Finding a target band gap among crystals that contain scandium

Out of 15 crystals that contain scandium, we look for a crystal whose band gap comes to 3.96 eV, allowing 0.20 eV. Its band gap is computed candidate by candidate with r2SCAN in GPAW. The structures used here were not relaxed with the same method but had been relaxed beforehand with PBE. We already have the mean atomic mass for all candidates, and it is listed below.

| candidate | mean atomic mass (u) |
|---|---|
| ScZn2CuSe4 (I-42m) | 69 |
| ScAlIn2N4 (P3m1) | 45 |
| ScAs (rock salt) | 60 |
| ScZn4InO7 (P6_3/mmc) | 41 |
| LaScSi2Ge2 (P2) | 64 |
| ScAl3N4 (P3m1) | 23 |
| CaSc2TiO6 (R3) | 27 |
| NaLiSc2Te4 (P4/mmm) | 79 |
| ScAlBi2O6 (P4/mmm) | 59 |
| ScCo3P2 (P6/mmm) | 47 |
| ScAlInN3 (Cm) | 38 |
| ScInCu2 (Heusler) | 72 |
| ScAg2 (I4/mmm) | 87 |
| ScCu (CsCl type) | 54 |
| LaYSc2O6 (R32) | 41 |

In earlier results for crystals that contain scandium, a higher mean atomic mass has mostly been accompanied by a smaller band gap. We use this trend to decide which of the candidates to examine.

The search begins with ScInCu2, which yields 0.00 eV. Since the value lies below the target, we turn to a crystal with a lower mean atomic mass, namely CaSc2TiO6 with 27 u, and obtain 3.86 eV. This crystal is therefore the one the search was looking for.